The biaxial strain in the (0001) plane giving W4MoN5 (P-6m2) a strain normal to the plane of -1.389 % (within 0.100 %) is sought. Each run uses SevenNet-0 in SevenNet. Runs are available only at -2, -1, +1 and +2 %.

At -2 %: 1.277 %. The result is too high, and a crystal that is stretched in a plane usually gets thinner across it. That points to +1 %, which was run next and gives -0.674 %. Estimate by straight line: +2.1 %. Next run at +2 %: -1.393 %. The result is close enough to -1.389 %. Search ends.